For W4Se7S (Pm), we seek the biaxial strain in the (001) plane that yields a density of 9.935 g/cm³ to within 0.020 g/cm³, by means of PET-OMAD-S+D3(BJ) calculations in UPET. The settings considered here are limited to -1, -0.5, 0, +0.5 and +1 %.

An initial run at 0 % yields 9.845 g/cm³. The present value is too low. Because stretching a crystal usually lowers its density, the appropriate next setting is −0.5 %, and this yields 9.923 g/cm³. Agreement with 9.935 g/cm³ is thus achieved within the tolerance, concluding the search after two runs.